Here is the question. At which pressure does the volume per atom of AlGaO3 (R-3) reach 9.02 Å³, within 0.01 Å³? We answer it with PBEsol calculations in VASP 6.6.1. The catch is that runs exist for 0, 1.5, 3 and 4.5 GPa and for nothing in between.

Start with 0 GPa. The value comes out at 9.14 Å³.

Right now we are too high. From physics, pressure lowers the volume per atom. So the next run should use 3 GPa. That run gives 9.02 Å³. That is close enough to the target. The search took two runs.